## Setting the lattice parameter c of GeSb2Te4 (I-4m2) by varying the pressure

Which pressure gives GeSb2Te4 (I-4m2) a lattice parameter c of 11.987 Å, within 0.010 Å? We address this with r2SCAN calculations in VASP. Calculations are available only at 0, 0.5, 1, 1.5 and 2 GPa.

We begin with 1 GPa, which gives 11.937 Å. The current result is too low. It is known that pressure usually shortens the lattice parameters. This points to 0.5 GPa, which yields 11.988 Å. This agrees with the target within the tolerance, and the search ends.